What biaxial strain in the (001) plane gives Al4CoNiPt2 (I4mm) an in-plane stress of 1.61 GPa, within 0.20 GPa? PBEsol calculations in VASP 6.6.1 provide the answer. The choice is limited to -2, -1, +1 and +2 %, since runs are possible only there.

The search starts at -2 %, which gives -1.76 GPa. -1 % comes next and gives -1.10 GPa. It was chosen because the value so far is too low and more stretching needs more tensile stress. A straight line through the last two runs reaches the target at about +3.1 %. The nearest available setting, +2 %, gives 1.62 GPa. That is close enough to 1.61 GPa. The search needed three runs in all.